## The biaxial strain in the (001) plane that gives Fe4Ni3Pt (C2/m) a chosen volume per atom

At what biaxial strain in the (001) plane does the volume per atom of Fe4Ni3Pt (C2/m) come to 11.90 Å³, within a tolerance of 0.01 Å³? Calculations with SevenNet-0 in SevenNet 0.13.0 are used to find out. For this question the available runs cover 0, +0.5, +1 and +1.5 % only.

The first run, at +0.5 %, gives 11.83 Å³.
Given that stretching a crystal usually gives it more volume, a result that is too low calls for a move toward +1.5 %. The run there gives 11.90 Å³.
This meets the target of 11.90 Å³ within the tolerance, and the search is complete.